Adjusting biaxial strain in the (010) plane to reach a set band gap for Sn2S3 (Pnma)

Search over the biaxial strain in the (010) plane for Sn2S3 (Pnma), target band gap 1.15 eV, tolerance 0.01 eV. Method HSEsol, program VASP 6.6.1. The crystal structures were relaxed beforehand with rVV10. Runs can be set up at 0, +1, +2 and +3 %. Intermediate settings are not possible.

Initial setting 0 %. Result: 1.07 eV. The starting setting was the end of the available range, and its value was too low. The search can move in one direction only. Next: +2 %, giving 1.22 eV. Straight-line estimate: +1.1 %. Next run at the nearest available setting, +1 %. Result 1.16 eV. The target was 1.15 eV, and this result is within tolerance. Done.